**Which of the crystals with the half-Heusler structure that contain tin has the wanted elastic constant C44**

Among 13 crystals with the half-Heusler structure that contain tin, which one reaches an elastic constant C44 of 63.0 GPa, to within 2.0 GPa? Candidates are calculated one by one with PBEsol in VASP 6.6.1.

Below, the candidates are listed with their mean nearest-neighbour distance, taken from earlier calculations.

| candidate | mean nearest-neighbour distance (Å) |
|---|---|
| TiPdSn | 2.6545 |
| LiAlSn | 2.7631 |
| KInSn | 3.1618 |
| LuZnSn | 2.7845 |
| LuHgSn | 2.9360 |
| LuCdSn | 2.9235 |
| TiNiSn | 2.5410 |
| LuAuSn | 2.8396 |
| MgAuSn | 2.7782 |
| MgCuSn | 2.6654 |
| ZrPtSn | 2.7438 |
| LiMgSn | 2.7492 |
| TiPtSn | 2.6649 |

Earlier results for crystals with the half-Heusler structure that contain tin show that those with a larger mean nearest-neighbour distance mostly have a lower elastic constant C44. This guides the choice of the next candidate.

First candidate: MgAuSn, with an elastic constant C44 of 35.0 GPa. That is too low, so the next candidate should have a smaller mean nearest-neighbour distance: TiPdSn, with 2.6545 Å. It gives 62.2 GPa. So this is the crystal that fits the target of 63.0 GPa. The search ends after two runs.